# Density of states near the Fermi level across crystals of two elements: locating a match

Which of 14 crystals of two elements has a density of states near the Fermi level of 0.717 states/eV per atom, within 0.030 states/eV per atom? Candidates are calculated one by one with PW91 in Quantum ESPRESSO 7.5. The crystal structures were relaxed beforehand with PBEsol. Each candidate comes with a known mean atomic mass, as follows:

```
candidate  structure  mean atomic mass (u)
LaAu            Cmcm                 167.9
ZrW9           P-6m2                 174.6
NbAs         WC type                  83.9
HfC        rock salt                  95.3
HfAl2         I4/mmm                  77.5
WMo             Pmmm                 139.9
ScP        rock salt                  38.0
Zr2Si         I4/mcm                  70.2
WN          wurtzite                  98.9
Ta2Ga3          P4/m                 114.2
TaAs       rock salt                 127.9
PdBi       NiAs type                 157.7
HfN        rock salt                  96.2
TaN            P-62m                  97.5
```

For crystals of two elements, a higher mean atomic mass has mostly come with a higher density of states near the Fermi level in earlier results, and the choice uses this. WMo comes first, with a density of states near the Fermi level of 0.528 states/eV per atom. Below target, so ZrW9 is chosen for its higher mean atomic mass of 174.6 u. It yields 1.019 states/eV per atom. A straight line through the last two results puts the target at a mean atomic mass of about 153.3 u. Closest among those left is PdBi (157.7 u), which gives 0.472 states/eV per atom. Linear estimate from the last two results: a mean atomic mass near 165.3 u. Of the remaining candidates, LaAu, at 167.9 u, comes nearest. Result: 0.728 states/eV per atom. The search ends here, after four runs. This crystal is the one sought.